The aim is to find which of 13 crystals that contain silicon has a linear thermal expansion coefficient at 300 K of 6.5 ×10⁻⁶/K, within 0.4 ×10⁻⁶/K. The linear thermal expansion coefficient at 300 K is calculated with PET-OMAD-S in UPET 0.3.1, one candidate at a time.

The table below gives the formation energy of each candidate, taken from earlier calculations.

```
candidate              formation energy (eV/atom)
ReSi (P2_13)                                -0.35
Si3Sn (Fmm2)                                 0.19
SrSi2 (I4_1/amd)                            -0.43
CdSiAs2 (I-42d)                             -0.10
ZrSi (Pnma)                                 -1.03
Si5Ge3 (P-4m2)                               0.01
LiAlSi (half-Heusler)                       -0.21
Si4Ge3C (P-43m)                              0.16
Si7Ge (R3m)                                  0.00
MoSiGe (I4mm)                               -0.40
LaSi (Pnma)                                 -0.78
Si7Ge (P-43m)                                0.00
Si5C (P3m1)                                  0.24
```

In earlier results for crystals that contain silicon, candidates with a higher formation energy have mostly had a smaller linear thermal expansion coefficient at 300 K. This is used here to narrow the choice.

The search starts with Si5C. Its calculated linear thermal expansion coefficient at 300 K is 3.0 ×10⁻⁶/K. Since the last result is too low, Si7Ge (P-43m) is chosen next for its lower formation energy of 0.00 eV/atom. The calculation gives 2.5 ×10⁻⁶/K. The calculation for Si7Ge (P-43m) did not follow the rule of thumb, as its result lies further from the target. The formation energy is thus only a rough guide, and the search proceeds. As the result falls short of the target, we turn to a crystal with a lower formation energy, namely ReSi (-0.35 eV/atom), which yields 6.5 ×10⁻⁶/K. The result falls within the tolerance, so this crystal is the one sought, found after three runs.